Tuning the minimum direct gap of K5AuAsP (P6_3mc) through the biaxial strain in the (0001) plane

The task is to find the biaxial strain in the (0001) plane at which K5AuAsP (P6_3mc) has a minimum direct gap of 0.533 eV. A deviation of 0.005 eV is allowed. Each run uses LDA in GPAW 26.7.0. The calculations can be done only at -1.2, 0, +1.2 and +2.4 %.

The first run is at 0 %. It gives 0.604 eV. The value is too high. To find the direction, we try -1.2 %. This gives 0.631 eV. By a straight line through the last two points, the target lies at about +3.2 %. We run at +2.4 %, the nearest setting. This gives 0.536 eV. The value lies within the tolerance. We stop after three runs.